Tuning the in-plane stress of TiPO4 (Cmcm) by biaxial strain in the (010) plane

At which biaxial strain in the (010) plane does the in-plane stress of TiPO4 (Cmcm) reach 2.074 GPa, within 0.200 GPa? This is answered here by calculations with PBEsol in GPAW. For reference, the available settings are -1, -0.5, +0.5 and +1 %, and no others.

The search starts at +0.5 %, with a result of 1.284 GPa. It is known that more stretching needs more tensile stress. With the current value too low, the next setting to try is +1 %, which yields 2.522 GPa. The search ends without a match. The target of 2.074 GPa lies between the results for +0.5 % and +1 %, two neighbouring settings, but neither is within the tolerance. The closest is +1 %, with 2.522 GPa. A straight line between the two results reaches the target at about +0.82 %.